**A search through single layers that contain tellurium for a wanted value of ionisation energy**

Among 9 single layers that contain tellurium, one with an ionisation energy of 4.731 eV, within 0.030 eV, is to be found. Candidates are calculated one by one with PBE in PySCF 2.15.1. The crystal structures used here had been relaxed beforehand with PBEsol.

From earlier calculations we already know the band gap of every candidate. These values are collected in the following table.

```
candidate  band gap (eV)
MnBiSbTe4          0.544
BiSbTe3            0.823
ZnBiSbTe4          0.386
InTe               1.725
CdBiSbTe4          0.615
W3MoTe8            1.209
In3Te2S            1.793
MnBi2Te4           0.732
WTe2               1.221
```

Earlier calculations on single layers that contain tellurium show that the ionisation energy mostly increases with the band gap. This rule, which we apply only to single layers that contain tellurium, guides the choice.

We start with CdBiSbTe4. The calculation gives 4.942 eV.

We are above the target, so we move to ZnBiSbTe4, with a smaller band gap of 0.386 eV. Its result is 4.722 eV.

This crystal meets the requirement, and we stop here after two runs.